Finding the share of Co replaced by Ni at which Ti2CoW (P4/mmm) reaches a given transverse speed of sound

Search for the share of Co replaced by Ni that brings the transverse speed of sound of Ti2CoW (P4/mmm) to 2.52 km/s, within 0.01 km/s, using PET-OMat-S calculations in UPET 0.3.1. Calculations are limited to the settings 0, 33.3, 66.7 and 100 %.

Run 1, at 66.7 %, gives 2.37 km/s. Too low so far, and one run does not show which way to move. Second run at 33.3 %: 2.43 km/s. Not there yet, though the trend is right. The run at 0 % gives 2.52 km/s. This is close enough to 2.52 km/s, so the search ends here, after three runs.